A crystal with a defect formation energy of 2.1 eV, to within 0.2 eV, is to be found among 9 tantalum vacancies. Each candidate is calculated in turn with LDA in VASP. The following table lists the candidates together with their outward shift of the neighbours, taken from earlier calculations.

\begin{tabular}{lrrr}
\hline
candidate & crystal structure & defect & mean outward shift of neighbours (Å) \\
\hline
ZrTaC2 & R-3m & Ta vacancy, cell of 27 atoms & 0.11 \\
Ta2NbAl9 & C2/m & Ta vacancy, cell of 35 atoms & -0.03 \\
YScTa2O8 & P2 & Ta vacancy (site 2 of 2), cell of 23 atoms & 0.32 \\
TaNbC & P2/m & Ta vacancy, cell of 23 atoms & 0.07 \\
TiTaAl6 & Cmmm & Ta vacancy, cell of 31 atoms & -0.01 \\
TiTaAl4 & Amm2 & Ta vacancy, cell of 35 atoms & -0.03 \\
TaCo3CuW & R3m & Ta vacancy, cell of 23 atoms & -0.02 \\
TaNbN2 & P-6m2 & Ta vacancy, cell of 35 atoms & 0.11 \\
HfTaC2 & R-3m & Ta vacancy, cell of 27 atoms & 0.09 \\
\hline
\end{tabular}

Among tantalum vacancies, a larger outward shift of the neighbours has mostly been found together with a higher defect formation energy in earlier results, and the selection was guided accordingly.

The Ta vacancy in TaNbN2 is calculated first. A defect formation energy of 3.9 eV is obtained. The last value lies above the target. Moving to a smaller outward shift of the neighbours, the Ta vacancy in TaNbC (0.07 Å) is calculated, and 5.3 eV is obtained. With the Ta vacancy in TaNbC, the search moves away from the target, contrary to the rule of thumb. The outward shift of the neighbours is therefore not decisive on its own. The search is continued. Since the value is too high, a candidate with a smaller outward shift of the neighbours is chosen. The Ta vacancy in TiTaAl6 (−0.01 Å) gives 2.2 eV. A value of 2.2 eV is obtained for the Ta vacancy in TiTaAl6, which meets the target after three runs.